Looking for the pressure that puts the maximum zone-centre phonon frequency without LO shift of TiCoAs (half-Heusler) at 309.4 cm⁻¹ to within 1.0 cm⁻¹, using PBEsol calculations in GPAW. The available settings are limited to 0, 2.5, 5 and 10 GPa, and the answer must be sought among these.

First run at 0 GPa: 295.5 cm⁻¹.
Since the first run already used an extreme setting and its value was too low, the search can only move one way. 5 GPa is next and gives 309.8 cm⁻¹.
That matches 309.4 cm⁻¹ within the tolerance. Search finished.